Searching among crystals that contain tellurium for a given Fermi velocity

Among 10 crystals that contain tellurium, we look for one with a Fermi velocity of 5.97 ×10⁵ m/s, within 0.10 ×10⁵ m/s. The Fermi velocity is calculated with vdW-DF-cx in SIESTA for one candidate after another.

For each candidate, the table lists the mean nearest-neighbour distance from earlier calculations.

| candidate | structure | mean nearest-neighbour distance (Å) |
|---|---|---|
| ZnSnTe2 | P4mm | 2.864 |
| CdSnTeSe | P4/mmm | 2.986 |
| SnTe2 | R-3m | 3.029 |
| CuGeAsTe | R3m | 2.460 |
| CdTe | rock salt | 3.022 |
| BiTe | R-3m | 3.236 |
| LaTe | rock salt | 3.214 |
| SnTe2 | CdI2 type | 3.073 |
| PtTe2 | CdI2 type | 2.732 |
| GaSnTe2 | P4/mmm | 3.082 |

A useful guide comes from earlier results for crystals that contain tellurium. Those with a larger mean nearest-neighbour distance mostly have a higher Fermi velocity, so we pick candidates with this in mind.

1. The first candidate is BiTe, and its Fermi velocity comes out as 11.70 ×10⁵ m/s.
2. The result is above the target. We therefore try PtTe2, with a smaller mean nearest-neighbour distance of 2.732 Å, and obtain 5.91 ×10⁵ m/s.

This value is within the tolerance, so this crystal is the one we wanted.